The question is which of 11 crystals of two elements has a product of resistivity and mean free path of 6.370 ×10⁻¹⁶ Ω m², within 0.400 ×10⁻¹⁶ Ω m². We calculate the product of resistivity and mean free path with r2SCAN in the unnamed code, one candidate at a time. The crystal structures were relaxed beforehand with PBEsol, a different method from the one used for these values.

The table below lists the Fermi velocity of each candidate, taken from earlier calculations.

| candidate | structure | mean Fermi velocity (×10⁵ m/s) |
|---|---|---|
| PdS | NiAs type | 4.35 |
| RbN2 | I4/mmm | 3.44 |
| ScPt | CsCl type | 8.49 |
| AgW2 | CdI2 type | 4.54 |
| ZnCd | Fd-3m | 16.10 |
| NiCu3 | P-6m2 | 5.73 |
| YGa2 | P6/mmm | 6.85 |
| CuIr | P-3m1 | 4.34 |
| RbSe2 | I4/mmm | 2.90 |
| TaCo3 | Cu3Au type | 3.13 |
| CoSi2 | fluorite | 7.95 |

For crystals of two elements, previous results suggest that the Fermi velocity and the product of resistivity and mean free path tend to move in opposite directions: a higher Fermi velocity mostly means a smaller product of resistivity and mean free path. The search makes use of this.

A first run for CoSi2 yields 9.309 ×10⁻¹⁶ Ω m².

The result is above the target, which points to a crystal with a higher Fermi velocity. Next is ScPt (8.49 ×10⁵ m/s), giving 7.381 ×10⁻¹⁶ Ω m².

Too high. We therefore moved to a higher Fermi velocity and took ZnCd, with 16.10 ×10⁵ m/s. It yields 6.575 ×10⁻¹⁶ Ω m².

That matches the target of 6.370 ×10⁻¹⁶ Ω m² within the tolerance, and the search ends after three runs.